# How I found the biaxial strain in the (0001) plane for a chosen mean nearest-neighbour distance in MnGeO3 (R-3)

At what biaxial strain in the (0001) plane does MnGeO3 (R-3) reach a mean nearest-neighbour distance of 1.915 Å, within 0.001 Å? I worked it out with r2SCAN calculations in VASP 6.6.1. The only settings I can do runs at are -1.5, -1, -0.5 and 0 %.

My first run was at 0 %, which gives 1.919 Å.

The result so far is too high, and stretching a crystal usually moves its atoms apart. That points to -0.5 %, and the run there gave 1.915 Å. That is within the tolerance, so I stopped there.